### Tuning the maximum zone-centre phonon frequency without LO shift of H3C8NOF2 (P2_1/c) by pressure

Exercise: at which pressure does the maximum zone-centre phonon frequency without LO shift of H3C8NOF2 (P2_1/c) reach 3432.54 cm⁻¹, within 2.00 cm⁻¹? We answer this with r2SCAN+D3(BJ) calculations in the unnamed plane-wave code. Consider only 0, 2, 4 and 6 GPa, since runs at any other setting are not possible here.

The run at 0 GPa returns 3454.07 cm⁻¹. At the outermost setting the value is too high. The remaining candidates all lie on one side, and the next is 2 GPa. This run gives 3432.05 cm⁻¹. The value is accepted. In total, two runs were made. The exact value 3432.54 cm⁻¹ corresponds, by interpolation between runs, to about 1.96 GPa.